### A search among crystals that contain lanthanum for a chosen maximum zone-centre phonon frequency without LO shift

Here the question is which of 12 crystals that contain lanthanum reaches a maximum zone-centre phonon frequency without LO shift of 783.12 cm⁻¹, give or take 20.00 cm⁻¹. The maximum zone-centre phonon frequency without LO shift is computed for one candidate at a time, with MACE-MPA-0 in MACE.

For each candidate, the volume per atom is available from earlier calculations:

\begin{tabular}{lr}
\hline
candidate & volume per atom (Å³) \\
\hline
LaB5P (P4mm) & 11.9 \\
LaGdSi4 (I-4m2) & 20.4 \\
LaLu2YO6 (P4/mmm) & 14.9 \\
KLaNb2O6 (I-42m) & 13.3 \\
La2TiAl3O9 (Cmmm) & 10.6 \\
RbLaMg4As4 (P2/m) & 26.1 \\
LaSc2BiO6 (R32) & 13.6 \\
La2LuYO6 (Cm) & 14.9 \\
La2TiFeO6 (Fm-3m) & 12.5 \\
La2ZrZnO6 (R-3) & 13.7 \\
LaInRh2Sn (I4mm) & 22.9 \\
La3TiAl2O9 (P4/mmm) & 11.5 \\
\hline
\end{tabular}

The choice is guided by earlier results for crystals that contain lanthanum, in which a larger volume per atom mostly goes with a lower maximum zone-centre phonon frequency without LO shift. The search begins with LaGdSi4, for which the maximum zone-centre phonon frequency without LO shift is 402.71 cm⁻¹. This is too low, so we move to a crystal with a smaller volume per atom: La2TiFeO6, with 12.5 Å³. It gives 664.27 cm⁻¹. The value is too low. La3TiAl2O9, whose volume per atom is smaller at 11.5 Å³, comes next and gives 666.06 cm⁻¹. The result is too low. Going to a smaller volume per atom leads us to La2TiAl3O9 (volume per atom 10.6 Å³), with a result of 783.31 cm⁻¹. That is within the tolerance, so the search ends with this crystal.